The goal is to find which of 12 crystals of four elements has a band gap of 0.9 eV, within 0.2 eV. The band gap is calculated with PBE0 in VASP, one candidate at a time. A relaxation with PBEsol was done first. The calculations here use the resulting structures.

The table below shows the known mean atomic mass of each candidate.

```
candidate           mean atomic mass (u)
Al4SbAs2P (Amm2)                   51.31
AlGaIn2As4 (Cm)                    78.25
Cs2AlCuCl6 (P-3m1)                 56.90
InCuW2O8 (P2)                      56.17
Sc2Cu2SeS3 (C2)                    49.02
CdHgTeSe (R3m)                    129.89
Y2VAsO8 (I-4m2)                    35.97
Al2In3P4N (R3m)                    53.63
Sr2TiSnO6 (I4/m)                   43.78
HfSi2GeO8 (I-4m2)                  36.27
BaAgTeF (P4/nmm)                   97.95
Na6LiAgS4 (C2/m)                   31.75
```

The choice of candidate follows earlier results. For crystals of four elements, the band gap mostly falls as the mean atomic mass rises. The first candidate is Sc2Cu2SeS3. Its band gap comes out as 2.9 eV. The last result is above the target. So I looked for a higher mean atomic mass. BaAgTeF has a mean atomic mass of 97.95 u and gives 3.2 eV. The result for BaAgTeF is further from the target than before. The rule of thumb predicted the opposite. So the mean atomic mass does not explain everything. The search continues from here. Since the value is too high, the search moves to a higher mean atomic mass. The next candidate is CdHgTeSe, with 129.89 u. It gives 0.9 eV. The target of 0.9 eV is met within the tolerance. The search over crystals took three runs.